# Protocol: the share of Zn replaced by Mg needed for a target density of Zn3HgSe2S2 (Cm)

At which share of Zn replaced by Mg does the density of Zn3HgSe2S2 (Cm) come to 5.7 g/cm³, within 0.1 g/cm³? I settle this with PET-OMat-S+D3(BJ) calculations in UPET 0.3.1. The protocol allows runs at 0, 33.3, 50, 83.3 and 100 % and at no other settings.

I begin with a run at 33.3 % and obtain 5.2 g/cm³.

This is too low. With only one run, I cannot tell which way to go, so I try 50 % next. It gives 4.9 g/cm³.

Drawing a straight line through the last two runs puts the target at roughly 5 %. I take 0 %, the nearest available, and get 5.7 g/cm³.

With this the target is met, and I close the search after three runs.

All runs described so far are summarized below in the order in which I carried them out.

| share replaced (%) | density (g/cm³) |
|---|---|
| 33.3 | 5.2 |
| 50 | 4.9 |
| 0 | 5.7 |